Here's the question. We have 12 crystals that contain indium. Which one has a transverse speed of sound of 1.47 km/s, within 0.08 km/s? We calculate the transverse speed of sound with PET-MAD-S 1.6+D3(BJ) in UPET 0.3.1, one candidate at a time. Each candidate has a known mean nearest-neighbour distance from earlier calculations. They are listed below.

```
candidate   structure  mean nearest-neighbour distance (Å)
InP          wurtzite                               2.5432
Ga3In3WO12         R3                               1.9390
In3CuP2Te2      P-4m2                               2.5553
InSb         wurtzite                               2.8154
ScInO3            R32                               2.0911
GaInAg2Se4        I-4                               2.4887
Al2Ga2InP5         Cm                               2.3677
Sc2In2N3F3         C2                               2.0817
GaInAsN          P3m1                               2.1900
NbInF8           Amm2                               1.9726
AlGaInN3         P3m1                               1.9418
GaInAg2S4         I-4                               2.3671
```

Earlier results for crystals that contain indium show a pattern. Those with a larger mean nearest-neighbour distance mostly have a lower transverse speed of sound. We use that to pick the next candidate.

1. Start with GaInAg2S4. It comes out at 1.74 km/s.
2. That's above the target. We go for a larger mean nearest-neighbour distance: GaInAg2Se4, with 2.4887 Å. Result: 1.52 km/s.

Target met. GaInAg2Se4 gives 1.52 km/s, after two runs in total.